The question is which of 11 crystals of space group Cmmm has a formation energy of -3.1359 eV/atom, within 0.1000 eV/atom. I calculated the formation energy for one candidate at a time, with LDA in VASP 6.6.1.

Here is the volume per atom of each candidate, taken from earlier calculations.

<table>
<tr><th>candidate</th><th>volume per atom (Å³)</th></tr>
<tr><td>MgZnF4</td><td>10.76</td></tr>
<tr><td>VCoSe4</td><td>18.13</td></tr>
<tr><td>Sc3InN4</td><td>11.27</td></tr>
<tr><td>Ag3Pd</td><td>15.50</td></tr>
<tr><td>TaNbW2S8</td><td>18.73</td></tr>
<tr><td>TaNbW2Se8</td><td>21.60</td></tr>
<tr><td>TaNbW2O8</td><td>11.20</td></tr>
<tr><td>Sc4AlInN6</td><td>10.78</td></tr>
<tr><td>NaSrTa2O6</td><td>12.27</td></tr>
<tr><td>Al4Ni3Cu</td><td>11.67</td></tr>
<tr><td>ZnCuF4</td><td>10.86</td></tr>
</table>

Earlier results for crystals of space group Cmmm show that those with a larger volume per atom mostly have a higher formation energy. I used that to choose among the candidates.

The first candidate is Sc4AlInN6. Its formation energy comes out as -1.7219 eV/atom.

The result is above the target. I moved to a crystal with a smaller volume per atom, MgZnF4 with 10.76 Å³. It comes out at -3.1632 eV/atom.

This is the one. The search among the crystals stops here.